At which share of Se replaced by Te does the lattice parameter a of Pb2SeS (single layer) reach 4.4345 Å, within 0.0060 Å? SevenNet-l3i5 calculations in SevenNet answer this. Calculations are available only at 0, 25, 50, 75 and 100 %.

First run: 25 %, giving 4.3488 Å. The value is below the target. With one point the direction is unknown, so the next run is at 50 %, giving 4.3781 Å. Drawing a straight line through the last two runs puts the target near 98 %. The closest available setting is 100 %, which gives 4.4380 Å. This value is close enough to 4.4345 Å, so no further runs are needed. Total: three runs.